# Search over biaxial strain in the (0001) plane for a given density of Ba2LaTaO6 (R-3)

This section determines, by PBEsol calculations in the unnamed plane-wave code, the biaxial strain in the (0001) plane that brings the density of Ba2LaTaO6 (R-3) to 7.293 g/cm³ with a tolerance of 0.006 g/cm³. The available runs are restricted to -3, -2, -1 and 0 %.

Run one is made at −2 % and gives 7.343 g/cm³.
It is known that stretching a crystal usually lowers its density. With the present value too high, the search therefore moves to −1 %, which returns 7.295 g/cm³.
This is within tolerance of the target, so the search ends here.